The aim is to find the biaxial strain in the (001) plane that gives AlP (zinc blende) a mean nearest-neighbour distance of 2.417 Å, to within 0.001 Å. Runs with GFN1-xTB in tblite 0.8.0 settle the question. Runs are available only at the following settings: -1, 0, +1 and +2 %.

The search starts at -1 %, which gives 2.400 Å. So far the result is too low. It is known that stretching a crystal usually moves its atoms apart, which points the search toward 0 %. That run gives 2.408 Å.

Drawing a straight line through the last two results puts the target near +1.1 %. The closest setting on offer is +1 %, and it gives 2.416 Å. This is close enough to 2.417 Å, so no further runs are needed.